## Finding the pressure that gives KLaZr2O6 (Pmm2) the volume per atom we want

The question here is simple: which pressure gives KLaZr2O6 (Pmm2) a volume per atom of 14.00 Å³, to within 0.04 Å³? We answer it step by step with MACE-MPA-0 calculations in MACE 0.3.16. Only the following settings are available for the runs: 0, 2, 4, 6 and 8 GPa.

Starting at 0 GPa, we obtain 14.75 Å³. So far the value is too high. Since pressure lowers the volume per atom, the next setting to try is 2 GPa, which gives 14.54 Å³.

Using a linear estimate based on the last two runs, the target should lie at about 7.1 GPa. We try 8 GPa, the nearest available setting, which gives 13.99 Å³. This lies within the tolerance, so the search is finished after three runs.